# Finding the share of Hg replaced by Cd at which ZnHgS2 (Cm) has the desired volume per atom

To find the share of Hg replaced by Cd at which ZnHgS2 (Cm) has a volume per atom of 23.605 Å³ (within 0.020 Å³), I ran PBE calculations in SIESTA 5.4.2. We can run the calculations at 0, 33.3, 66.7 and 100 % and at no other setting.

At 66.7 %, the first calculation gives 23.354 Å³. This falls short of the target. A second run at 0 % is needed to see which way to move, and it gives 23.595 Å³. At 0 % the result is 23.595 Å³, so the target is met after two runs.